**Searching crystals that contain silver for a chosen basal-plane Drude plasma energy**

Among 14 crystals that contain silver, we search for one whose basal-plane Drude plasma energy equals 7.70 eV to within 0.20 eV. Each candidate is calculated in turn with r2SCAN in the unnamed code.

Earlier calculations provide the Fermi velocity for all of the candidates, summarised in the table that follows.

```
candidate  structure  mean Fermi velocity (×10⁵ m/s)
AgPt         WC type                            9.20
AgRh            P3m1                            3.52
TiAgRuW         P4mm                            3.65
Ag2Au           R-3m                           13.51
La2CuAg       P4/mmm                            4.21
AlCu2Ag        P-6m2                            9.54
AgRhRu2         P3m1                            4.33
TiIn2Ag         P3m1                            2.87
GaCuAg          P3m1                           10.27
CuAgIrRu        P3m1                            4.92
CuAg         WC type                           11.64
AgPt3         I4/mmm                            2.88
InAg2Sn       P4/mmm                           11.92
AgO         P4_2/mmc                            3.58
```

Among crystals that contain silver, a higher Fermi velocity has mostly gone together with a higher basal-plane Drude plasma energy in earlier results, and the search makes use of this.

For TiIn2Ag, the first candidate, the calculated basal-plane Drude plasma energy is 3.54 eV. That falls short of the target, which points to a higher Fermi velocity. The next candidate is GaCuAg (10.27 ×10⁵ m/s), and it yields 8.79 eV. A linear estimate from the last two results suggests a Fermi velocity near 8.73 ×10⁵ m/s. The closest remaining candidate is AgPt, with 9.20 ×10⁵ m/s, which yields 7.83 eV. The search thus ends with this crystal, which matches the target of 7.70 eV within the tolerance. In total it took three runs.